This section searches for the share of Al replaced by Ga that gives AlAgS2 (P3m1) a density of 5.315 g/cm³, with a tolerance of 0.040 g/cm³. All runs use HSE06, as implemented in VASP 6.6.1. The available settings are limited to 0, 33.3, 66.7 and 100 %.

A first calculation at 33.3 % gives 4.777 g/cm³.

Being below the target, this result alone does not show which way to move. A run at 0 % gives 4.507 g/cm³.

From a linear estimate through the last two points, the target lies at about 100 %. The run at the nearest available setting, 100 %, gives 5.298 g/cm³.

This meets the target of 5.315 g/cm³ within the tolerance, and no further runs are needed.